Finding the pressure at which La4N2O3 (P-6m2) reaches the wanted lattice parameter c

The question was what pressure brings the lattice parameter c of La4N2O3 (P-6m2) to 3.524 Å, give or take 0.003 Å. I searched for the answer with PBE in Quantum ESPRESSO. Any run I do has to be at one of 0, 1.5, 3 and 4.5 GPa, as no other settings are possible.

My first run, at 0 GPa, gave 3.565 Å. The last result was too high, and since pressure usually shortens the lattice parameters, 3 GPa was the sensible next setting. That run gave 3.533 Å.

A linear estimate from the two latest runs gives about 3.8 GPa. The nearest available setting is 4.5 GPa, and there the result was 3.518 Å. I ended without a setting that works. 3 GPa and 4.5 GPa are adjacent settings whose results bracket 3.524 Å, yet both miss the tolerance. 4.5 GPa comes closest at 3.518 Å, and interpolating linearly puts the target near 3.9 GPa.

Here is the full list of runs, in the order I ran them.

```
pressure (GPa)  c (Å)
0               3.565
3               3.533
4.5             3.518
```